## Poisson's ratio of In2AsP (P3m1) as a function of share of As replaced by Sb

The aim is to find the share of As replaced by Sb at which the Poisson's ratio of In2AsP (P3m1) reaches 0.323, within 0.001. This is determined with PET-OMAD-S+D3(BJ) calculations in UPET. Runs are available at 0, 33.3, 66.7 and 100 % and at no intermediate or further settings.

The first run, at 100 %, gives 0.337. The first run used a setting at one end of the available range, and the result was too high. Only settings on one side are therefore left, and 33.3 % was run next. It gave 0.323. The result is within the tolerance, which ends the search. In total, two runs were needed.